This section determines the biaxial strain in the (100) plane for which LiH2ClO (Cmcm) has a mean nearest-neighbour distance of 1.4397 Å, with a tolerance of 0.0006 Å. The calculations were done with the unnamed code at the r2SCAN level. Runs are limited to -0.75, 0, +0.75 and +1.5 %.

The search starts at 0 %, with a result of 1.4313 Å. Stretching a crystal usually moves its atoms apart, and the value so far is too low. The next run accordingly uses +1.5 % and yields 1.4400 Å. The deviation from the target is within the tolerance, which ends the search.